Finding the pressure that gives AlP (zinc blende) a chosen mean nearest-neighbour distance

The pressure is adjusted until the mean nearest-neighbour distance of AlP (zinc blende) lies within 0.0007 Å of 2.3605 Å. Each run uses PBEsol as implemented in VASP. Only the settings 0, 0.5, 1 and 1.5 GPa are accessible in the calculations.

A first calculation is made at 0 GPa. It yields 2.3690 Å. The last result was too high. The correction follows from the fact that pressure usually brings the atoms closer together. The next run was made at 1 GPa. This gave 2.3602 Å. The result meets the target of 2.3605 Å within the tolerance. No further run is needed, and the search ends after two runs. The setting for exactly 2.3605 Å, interpolated between the runs, is about 0.966 GPa.